Out of 10 crystals of space group I4/mmm, the goal is one with a band gap of 2.865 eV, within 0.200 eV. Candidates are calculated one after another with PBEsol0 in the unnamed code. The crystal structures were relaxed beforehand with PBEsol, not with the method used for these values. The mean atomic mass of each candidate, known in advance, is listed here.

| candidate | mean atomic mass (u) |
|---|---|
| Sc2SeO2 | 40 |
| Li5BrCl4 | 26 |
| Na5BrCl4 | 34 |
| Ag5BrCl4 | 76 |
| Ba3In2O6 | 67 |
| Ta2O5 | 63 |
| Cu5BrCl4 | 54 |
| Au5BrCl4 | 121 |
| Pb3Te2S | 151 |
| Bi2SeO2 | 106 |

Earlier results for crystals of space group I4/mmm show that those with a higher mean atomic mass mostly have a smaller band gap. That is a useful guide when choosing the next candidate.

For Pb3Te2S, the first one tried, the band gap is 1.196 eV.

We are below the target, so I chose Au5BrCl4, which has a lower mean atomic mass (121 u). The calculation gives 0.775 eV.

So Au5BrCl4 didn't follow the trend. Its result is further off, and the mean atomic mass is evidently not all that counts. We are below the target, so I chose Ag5BrCl4, which has a lower mean atomic mass (76 u). The calculation gives 2.460 eV.

Too low. A lower mean atomic mass should help, so Ta2O5 is next, with a mean atomic mass of 63 u, and it gives 3.779 eV.

Fitting a straight line to the last two results gives a mean atomic mass of about 72 u. The remaining candidate closest to that is Ba3In2O6 (67 u), and it comes out at 2.951 eV.

So this crystal is the one, found after five runs.